Of 10 crystals of space group P-31c that contain oxygen, one is sought whose lattice parameter c comes to 9.43 Å, within 0.08 Å. Each candidate is calculated in turn with PBEsol in VASP.

The mean atomic mass of the candidates, known in advance, is listed below.

```
candidate,mean atomic mass (u)
Cr3O,43.00
Ru3O,79.80
PbSbAsO6,55.54
W3O,141.88
Sn6O,104.04
Pb6O,179.89
Mo3O,75.96
Ge6O,64.54
Si6O,26.36
LaCrTeO6,46.06
```

The search is guided by a trend seen in earlier results for crystals of space group P-31c that contain oxygen: where the mean atomic mass is higher, the lattice parameter c is mostly larger as well.

1. The first candidate is Sn6O, with a lattice parameter c of 10.76 Å.
2. To lower the result, a crystal with a lower mean atomic mass is taken: Cr3O (43.00 u). Its result is 8.91 Å.
3. Drawing a straight line through the last two results gives a mean atomic mass of about 60.16 u. Ge6O, with 64.54 u, lies nearest and yields 9.40 Å.

This crystal meets the target of 9.43 Å within the tolerance and is the one that was looked for.